We seek the biaxial strain in its plane at which HfSn2Se6 (single layer) has a mean nearest-neighbour distance of 2.6776 Å, to within 0.0009 Å, and we use PBEsol in VASP to find it. Our calculations admit no settings other than -0.75, 0, +0.75 and +1.5 %.

We begin at +0.75 % and obtain 2.6896 Å. The value so far is too high. Since stretching a crystal usually moves its atoms apart, the next run moves to 0 %, which gives 2.6836 Å. A straight line through the two latest runs meets the target near -0.75 %. The closest setting on offer is -0.75 %. It returns 2.6776 Å. Here the result reaches the target of 2.6776 Å within the tolerance, and the search ends.